Finding the biaxial strain in the (001) plane that gives GaNi2As (Pmc2_1) a target volume per atom

The aim is to find the biaxial strain in the (001) plane at which GaNi2As (Pmc2_1) has a volume per atom of 13.22 Å³ (tolerance 0.02 Å³). Calculations were run with PBEsol in GPAW. The available settings are limited to -2, -1, 0, +1 and +2 %.

At +2 %, the starting point, the result is 13.44 Å³. It is known that stretching a crystal usually gives it more volume. As the value at this point was too high, 0 % was chosen next and returned 13.23 Å³. This meets the target within the tolerance, and the search finished after two runs.